# Tuning the density of Fe3Si (Fm-3m) by pressure

For Fe3Si (Fm-3m), the pressure is varied until the density comes to 7.89 g/cm³ within 0.03 g/cm³. Method: PBEsol, program: GPAW 26.7.0. Only the settings 0, 5, 10 and 20 GPa are available for calculation.

Run 1, at 5 GPa: 7.75 g/cm³. Result so far: too low. It is known that pressure raises the density. Accordingly, 10 GPa was run next and gave 7.90 g/cm³. This falls within the tolerance, so no further settings were tried.